A series of PET-MAD-S 1.6 calculations with UPET 0.3.1 was used to identify the share of V replaced by Ta at which the lattice parameter a of VB2 (P6/mmm) comes to 2.99 Å, within 0.01 Å. Calculations are available only at the following settings: 0, 33.3, 66.7 and 100 %.

At 100 %, the calculation gives 3.09 Å. Since the initial calculation was performed at the extreme setting and already exceeded the target, the search could continue in one direction only. The setting 33.3 % was examined next and yielded 3.02 Å. From a linear estimate based on the last two runs, the target should be reached near 5 %. The run at 0 %, the nearest available setting, gives 2.98 Å. This lies within the tolerance of the target value, and the search therefore stops here.